Finding a crystal with a chosen basal-plane lattice thermal conductivity at 300 K among crystals of three elements

The basal-plane lattice thermal conductivity at 300 K should be 15.68 W/(m K), within 2.00 W/(m K). Candidates: 12 crystals of three elements, calculated in turn with PBEsol in Quantum ESPRESSO. Each candidate's transverse speed of sound is already known from earlier calculations, as listed below.

| candidate | structure | transverse speed of sound (km/s) |
|---|---|---|
| NaInO2 | R-3m | 3.22 |
| CaGeO3 | R-3c | 2.99 |
| B2SbP | P-4m2 | 4.74 |
| BPSe4 | I-4 | 2.14 |
| TiSiO4 | I-4m2 | 4.95 |
| BeSO4 | I-4 | 3.67 |
| AlInAs2 | P-4m2 | 2.60 |
| ZnGeN2 | I-42d | 4.00 |
| Cd2TeSe | P-4m2 | 1.59 |
| BaHgO2 | R-3m | 1.35 |
| MgCdTe2 | P-4m2 | 1.62 |
| ZnSiN2 | R-3m | 4.63 |

In earlier results for crystals of three elements, transverse speed of sound and basal-plane lattice thermal conductivity at 300 K mostly rise together: a higher transverse speed of sound goes with a higher basal-plane lattice thermal conductivity at 300 K. The next candidate is chosen on that basis.

TiSiO4 is calculated first and gives 22.54 W/(m K).

The result is too high. Moving to a lower transverse speed of sound, ZnSiN2 at 4.63 km/s gives 15.98 W/(m K).

This crystal matches the target within the tolerance, which ends the search after two runs.